We calculate the volume per atom of 13 crystals that contain zirconium one by one with PBEsol in GPAW 26.7.0 until one reaches 12.6 Å³ within 0.5 Å³. Each candidate comes with a known mean atomic mass, collected in the table below.

| candidate | mean atomic mass (u) |
|---|---|
| Y4Zr3HfO14 (R-3m) | 47 |
| ZrCdH6 (R-3m) | 26 |
| Zr3MoN4 (P-6m2) | 53 |
| ZrSnO4 (Cmmm) | 46 |
| ZrMoN2 (P6_3/mmc) | 54 |
| ZrHfMo4 (F-43m) | 109 |
| ZrSn3Se2S6 (Cm) | 66 |
| ZrTiCu2 (P4mm) | 67 |
| Sc2ZrHf5N2 (Amm2) | 110 |
| ZrBi (P6_3/mmc) | 150 |
| ZrTaCN (P4/mmm) | 75 |
| ZrTaSi (Pnma) | 100 |
| ZrMo2 (cubic Laves) | 94 |

Among crystals that contain zirconium, a higher mean atomic mass mostly goes with a larger volume per atom, according to earlier results. The search uses this to pick the next candidate.

The search starts at ZrSn3Se2S6, whose volume per atom is 23.9 Å³. We continue with ZrCdH6, whose mean atomic mass is lower at 26 u, because the last result is too high. This yields 7.4 Å³. From a linear estimate through the last two results, the target lies at a mean atomic mass of about 39 u. The closest remaining crystal, ZrSnO4 (46 u), gives 12.4 Å³. ZrSnO4 meets the target with 12.4 Å³, after three runs.